I looked for a mean nearest-neighbour distance of 2.52 Å, within 0.02 Å, among 8 crystals that contain antimony. Each candidate was calculated in turn, using MACE-MPA-0 in MACE.

These are the known mean atomic masses of the candidates:

| candidate | structure | mean atomic mass (u) |
|---|---|---|
| Al4Sb2AsP | Cm | 57 |
| BaCa2PbBiSbS | I4mm | 112 |
| Al3In2SbAs4 | R3m | 73 |
| AlGaInSb2As | C222 | 88 |
| AlIn3Sb3As | Pm | 101 |
| Al4InSb4As | R3m | 78 |
| GaSbN2 | R3m | 55 |
| Na2BiSbSe4 | Imma | 87 |

Earlier results help here. For crystals that contain antimony, those with a higher mean atomic mass mostly show a larger mean nearest-neighbour distance. So the mean atomic mass guides the search.

Na2BiSbSe4 came first, with a result of 2.96 Å.

Too high. Next was Al4Sb2AsP, with a lower mean atomic mass of 57 u. The result was 2.48 Å.

That is too low, so I picked a crystal with a higher mean atomic mass: Al3In2SbAs4, at 73 u. It gave 2.52 Å.

This one fits, so I stopped here.